The question is which pressure brings the lattice parameter b of B4AsP2N (Amm2) to 6.15 Å, with a tolerance of 0.01 Å. It is answered with PBEsol calculations in Quantum ESPRESSO. Only the following settings can be computed: 0, 4, 8 and 12 GPa.

The first run, at 0 GPa, gives 6.23 Å.
The value so far is too high. Since pressure usually shortens the lattice parameters, the next setting is 8 GPa, which gives 6.15 Å.
This is within the tolerance, and the search ends here.